We searched for the share of Ga replaced by Al that brings the band gap of GaInAsP (I2_12_12_1) to 0.386 eV within 0.040 eV, calculating each setting with PBEsol in VASP. Calculations are available only at 0, 25, 50, 75 and 100 %, so the answer is limited to these settings.

At 25 %, the starting point, the result is 0.528 eV.

As the result is too high and the direction is not yet known, a second run at 75 % followed, giving 0.926 eV.

A linear estimate from the last two runs points to about 7 %. We used 0 %, as near to this as possible, and found 0.377 eV.

This lies within the tolerance around the target of 0.386 eV, so the search ends after three runs.

A complete list of these runs, in the order in which they were made, is given in the table that follows.

| share replaced (%) | band gap (eV) |
|---|---|
| 25 | 0.528 |
| 75 | 0.926 |
| 0 | 0.377 |